Finding the pressure that gives Zr2Co2SbP (R3m) its target mean nearest-neighbour distance

At which pressure does the mean nearest-neighbour distance of Zr2Co2SbP (R3m) hit 2.443 Å, within 0.001 Å? We find out by running PBE calculations in VASP 6.6.1. Keep in mind that the calculations can only be done at 0, 1.5, 3 and 4.5 GPa.

Starting point: 3 GPa, which gives 2.450 Å.

So far the result is too high. We know that pressure usually brings the atoms closer together, so that points to 4.5 GPa as the next setting. It gives 2.443 Å.

That is inside the tolerance, so the search stops here after two runs.